Search over strain along [0001] under uniaxial stress for a given mean nearest-neighbour distance in Ge3Sn (P6_3mc)

For Ge3Sn (P6_3mc), the strain along [0001] under uniaxial stress that gives a mean nearest-neighbour distance of 2.491 Å, within 0.002 Å, is sought here with GFN1-xTB in tblite. Calculations can be carried out only at the following settings: -3, -1.5, 0, +1.5 and +3 %.

The first run, at 0 %, gives 2.505 Å. It is known that stretching a crystal usually moves its atoms apart. With the current value too high, the search moves to -3 %, and the run returns 2.490 Å. That result lies within the tolerance, so the search stops here after two runs. Between the runs, interpolation puts the point of exactly 2.491 Å at about -2.80 %.